One by one, 11 crystals of space group I-42m can be calculated with PBEsol in VASP. The question is which of them has an effective hole mass of 0.18 mₑ, within 0.04 mₑ. Earlier calculations give the band gap of each candidate, as listed below.

| candidate | band gap (eV) |
|---|---|
| Al2GaInSb4 | 0.549 |
| SrZrAl2O6 | 2.818 |
| LiAlCd2Te4 | 1.541 |
| Hf3SiO8 | 4.539 |
| In2CdSnP4 | 0.457 |
| Zn2GaAgS4 | 1.465 |
| Zn2InAgS4 | 0.986 |
| Zn2AlAgS4 | 1.825 |
| SrAl2SnO6 | 0.893 |
| SrMgHf2O6 | 3.670 |
| Zn2GaAgSe4 | 0.686 |

The search is guided by earlier results for crystals of space group I-42m, in which a larger band gap usually came with a larger effective hole mass.

1. For Zn2AlAgS4, the first candidate, the result is 0.53 mₑ.
2. The value is above the target, so the next choice is Zn2InAgS4, with a smaller band gap of 0.986 eV, and it gives 0.31 mₑ.
3. If the last two results are joined by a straight line, the target falls at a band gap of roughly 0.490 eV. Of the remaining crystals, In2CdSnP4 (0.457 eV) is nearest, and it yields 0.11 mₑ.
4. The last two results, taken along a straight line, suggest a band gap of about 0.642 eV. Among the remaining candidates, Zn2GaAgSe4 with 0.686 eV lies closest. Its result is 0.20 mₑ.

This crystal meets the target, and the search stops here.